PBE+SOC calculations in GPAW 26.7.0, one candidate at a time, are used to find which of 9 crystals of space group Imm2 reaches a band gap of 0.6 eV within 0.1 eV. The calculations use structures previously relaxed with PBEsol.

Already known for all candidates is the mean atomic mass, shown below.

```
candidate  mean atomic mass (u)
GaIn2P3                      65
Nb2AsP                       73
YScInN3                      48
MgZn2SeS2                    50
Ta2AsP                      117
CaZn2SeS2                    52
Ga3AsP2                      58
Ge9Sn                        77
TaNbAsP                      95
```

Among crystals of space group Imm2, a higher mean atomic mass has mostly gone with a smaller band gap in earlier results, and this guides the search.

The calculation begins with Ge9Sn and yields 0.0 eV.

This is too low, so a crystal with a lower mean atomic mass follows: CaZn2SeS2 (52 u), giving 1.9 eV.

The value is too high. Nb2AsP, with a higher mean atomic mass (73 u), gives 0.0 eV.

The linear estimate is a mean atomic mass of about 66 u. GaIn2P3, whose mean atomic mass is 65 u, comes nearest and gives 0.9 eV.

No untried candidate has a mean atomic mass between 65 u and 73 u, the interval implied by the results so far and by the rule guiding the search. The search therefore ends without a match. The closest result is 0.9 eV, for GaIn2P3.